Exercise: adjusting the biaxial strain in the (001) plane to set the volume per atom of LaAl2BiO6 (I-42m)

For LaAl2BiO6 (I-42m), which biaxial strain in the (001) plane gives a volume per atom of 11.43 Å³, to within 0.03 Å³? Calculations with MACE-MPA-0, run in MACE, will tell us. The runs are restricted to 0, +1.2, +2.4 and +3.6 %, and no other settings can be used.

Starting at +1.2 %, we obtain 11.33 Å³. The value so far is too low. Since stretching a crystal usually gives it more volume, the next setting should be +3.6 %, which gives 11.65 Å³.

From a straight line through the two most recent points, the target lies near +1.9 %. At +2.4 %, the nearest available setting, the result is 11.49 Å³. Between +1.2 % and +2.4 % the result passes through 11.43 Å³, but neither setting gives a value within the tolerance. The nearer one is +2.4 %, with 11.49 Å³. On a straight line between the two results, the target would sit at approximately +1.9 %.